Target maximum zone-centre phonon frequency without LO shift of ZrO2 (P4_2/nmc): scan over biaxial strain in the (001) plane

The aim was to find the biaxial strain in the (001) plane at which the maximum zone-centre phonon frequency without LO shift of ZrO2 (P4_2/nmc) reached 644.6 cm⁻¹, within 1.0 cm⁻¹. This was answered with PBEsol calculations in Quantum ESPRESSO. Runs were possible only at the following settings: -1.5, -1, -0.5 and 0 %.

The run at 0 % came first and gave 640.6 cm⁻¹.

After the first run at an extreme setting gave a value that was too low, the search was limited to settings on one side. The result for -1 % was 657.0 cm⁻¹.

Since the target fell between the runs at -1 % and 0 %, -0.5 % was tried next and gave 646.8 cm⁻¹.

Results for -0.5 % and 0 %, neighbouring settings, fell on either side of 644.6 cm⁻¹, both outside the tolerance, so no setting was found. The result for -0.5 %, 646.8 cm⁻¹, was the closest. On a straight line between the two results the target would be reached at about -0.32 %.